The question taken up next concerns ZrCdAu6Se6 (R3): which share of Se replaced by S gives it a formation energy of −0.278 eV/atom, to within 0.002 eV/atom? It is settled by calculations with PBEsol in VASP. Calculations are available at 0, 33.3, 50, 83.3 and 100 % and at no other settings.

The search opens with a run at 100 %, which gives −0.290 eV/atom.
The first run was placed at one end of the range of settings, and its result came out too low. Only settings on one side are left to try, so the search moves to 50 %, which gives −0.254 eV/atom.
A straight line through the last two runs reaches the target at about 83 %. The nearest available setting is 83.3 %, which gives −0.279 eV/atom.
Since this falls within the tolerance, the search is complete.